### Searching crystals of space group Im-3m for a target shear modulus

Using PET-OMat-S in UPET, I calculate the shear modulus of 11 crystals of space group Im-3m one at a time until one gives 28.6 GPa within 3.0 GPa.

I list below the volume per atom of each candidate, as known from earlier calculations.

```
candidate	volume per atom (Å³)
Cd7Pd3	21.818
Ti5W3	16.269
Zr4Ni7Ge6	14.704
La3ScAg4	26.275
La4AlFe3O12	11.934
Cs4Cd3PbBr12	37.349
Al4RhIr3	13.650
Al3Ni4Ge	12.108
Hf4Ni7Ge6	14.482
Hf4Pt7Ge6	17.050
Ti4Ni7Ge6	13.509
```

Earlier results for crystals of space group Im-3m show that those with a larger volume per atom mostly have a lower shear modulus. I used this to choose among the candidates.

1. For Ti4Ni7Ge6, the first candidate, I get 58.1 GPa.
2. To bring the value down, I pick Cd7Pd3, with a larger volume per atom (21.818 Å³), and get 6.1 GPa.
3. Drawing a straight line through the last two results, I expect the target at a volume per atom of about 18.223 Å³. Hf4Pt7Ge6, with 17.050 Å³, is nearest and gives 14.7 GPa.
4. To bring the value up, I pick Al4RhIr3, with a smaller volume per atom (13.650 Å³), and get 100.3 GPa.
5. A straight line through the last two results puts the target at a volume per atom of about 16.498 Å³. Of the remaining candidates, Ti5W3 comes nearest (16.269 Å³), and it gives 28.2 GPa.

So this crystal is the one I was looking for, found after five runs.